Calculations with PBEsol in VASP, one candidate at a time, look for a band gap of 0.74 eV within 0.10 eV among 12 crystals that contain scandium. Each candidate's formation energy is already known from earlier calculations:

```
candidate	structure	formation energy (eV/atom)
Sc2TaNbO8	Pnc2	-3.1634
ScTiGa2O6	R3	-2.5497
ScBiO3	Pnma	-2.4598
Y2Sc6AlInN10	Pm	-1.6802
ScAgO2	R-3m	-2.3479
Sc2InN3	Amm2	-1.2383
LaScO3	cubic perovskite	-3.4425
Sc4Ga2PtIr	R-3m	-0.8643
ScAl6Te2C2	Pm	-0.0071
YScAl4N6	Cm	-1.5537
ScAl2InN4	P4/mmm	-0.9575
ScBO3	R-3c	-3.1100
```

In earlier results for crystals that contain scandium, formation energies and band gaps mostly move in opposite directions: a higher formation energy usually means a smaller band gap. This guides the choice.

Sc2TaNbO8 first. Its band gap comes out as 2.95 eV.

The result is too high, which points to a higher formation energy. The next candidate is therefore YScAl4N6, with a formation energy of -1.5537 eV/atom, and it gives 2.53 eV.

Above the target, so a higher formation energy is tried next. ScAl6Te2C2, at -0.0071 eV/atom, gives 0.00 eV.

Linear estimate for formation energy: about -0.4595 eV/atom. Next Sc4Ga2PtIr, the nearest remaining at -0.8643 eV/atom: 0.00 eV.

Since the result falls short, the next pick has a lower formation energy: Sc2InN3 at -1.2383 eV/atom, yielding 1.09 eV.

Linear estimate: formation energy of about -1.1182 eV/atom. Closest remaining candidate ScAl2InN4 (-0.9575 eV/atom) gives 0.31 eV.

Search ended without a match after six runs. The results so far and the search rule place the wanted formation energy between -1.2383 eV/atom and -0.9575 eV/atom, but no untried candidate falls in that range. Closest result: Sc2InN3, with 1.09 eV.